We look for the pressure at which Zn4TeSe2S (Pmm2) has a volume per atom of 22.47 Å³. A result within 0.06 Å³ of this counts as a match. All runs use PBEsol in VASP 6.6.1. The settings available to us are limited to 0, 1, 2 and 4 GPa, so the search has to stay within these values.

The search starts at 4 GPa, where the result is 21.60 Å³. Let us use what we know from physics. The current value is too low, and pressure lowers the volume per atom. That points us toward 2 GPa, and the calculation gives 22.17 Å³.

A linear estimate from the last two runs puts the target at about 0.9 GPa. The nearest setting we can use is 1 GPa, which gives 22.48 Å³. We have reached 22.47 Å³ within the tolerance, and the search ends here.